Which of 13 crystals that contain antimony has a Debye temperature of 143 K, to within 9 K? We calculate the Debye temperature for one candidate at a time, using MACE-MPA-0 in MACE.

From earlier calculations we already know the mean nearest-neighbour distance of each candidate:

| candidate | structure | mean nearest-neighbour distance (Å) |
|---|---|---|
| Na2NbSbO6 | R3 | 2.06 |
| TlSbS3 | Pnma | 2.63 |
| Ga6In2SbAsP6 | P1 | 2.43 |
| PdPt3Sb8 | R-3 | 2.71 |
| GaBiSbAs | R3m | 2.90 |
| MnSb4 | C2/m | 2.64 |
| Al8Sb4As3P | C2 | 2.50 |
| Al5SbAs5P | Cm | 2.46 |
| Ga3InSb3P | Pm | 2.56 |
| TaNb3Sb2As2 | Cm | 2.67 |
| Sn2BiSb3Te8 | Pm | 3.05 |
| BaSr3Sb2O | I4mm | 2.93 |
| InCu2Au2Sb | I4mm | 2.73 |

For crystals that contain antimony, earlier results suggest that the Debye temperature is mostly lower where the mean nearest-neighbour distance is larger. This is our guide in choosing the next candidate.

The search starts with Ga3InSb3P, for which we obtain 233 K.

That is too high, so we pick a crystal with a larger mean nearest-neighbour distance: InCu2Au2Sb, whose mean nearest-neighbour distance is 2.73 Å. It gives 169 K.

The result is above the target, so the next candidate should have a larger mean nearest-neighbour distance. We choose GaBiSbAs, with 2.90 Å, and get 150 K.

That is close enough to the target of 143 K, so the search ends with this crystal.